**Which of the crystals of two elements has the wanted volume per atom**

The goal is to find, among 10 crystals of two elements, a crystal whose volume per atom is 16.7 Å³ to within 0.7 Å³. The volume per atom was computed with r2SCAN in the unnamed plane-wave code, candidate by candidate. Known mean atomic mass for all candidates:

```
candidate    structure  mean atomic mass (u)
PbTe         NiAs type                167.40
As2Se           P6/mmm                 76.27
HfSi       zinc blende                103.29
ScSi2           P6/mmm                 33.71
ZrSi2             Cmcm                 49.13
CsH               I4mm                 66.96
CuI        zinc blende                 95.22
ZnBr2         fluorite                 75.06
CaSe       zinc blende                 59.52
SnTe         rock salt                123.16
```

Looking at earlier results for crystals of two elements, those with a higher mean atomic mass tend to have a larger volume per atom. I used that to pick candidates.

First up: HfSi, with a volume per atom of 27.6 Å³. Too high. Moving to a lower mean atomic mass, the next candidate is ZrSi2 (49.13 u), which gives 16.8 Å³. This crystal fits 16.7 Å³, which means the search is over after two runs.